At which biaxial strain in the (10-10) plane does the volume per atom of Be (hcp) come to 7.72 Å³, within 0.02 Å³? Calculations with PBEsol, carried out in the unnamed code, are used to answer this. A run may be performed at each of the settings -1.5, -0.75, 0, +0.75 and +1.5 %, but at no other setting.

Starting at 0 %, the calculation gives 7.83 Å³. With the value too high, the choice of the next setting follows from physics: stretching a crystal usually gives it more volume. The run at -1.5 % gives 7.62 Å³. Drawing a straight line through the last two points puts the target near -0.79 %. The next run is therefore made at -0.75 %, the nearest available setting, and gives 7.73 Å³. This is within the tolerance, and the search ends here.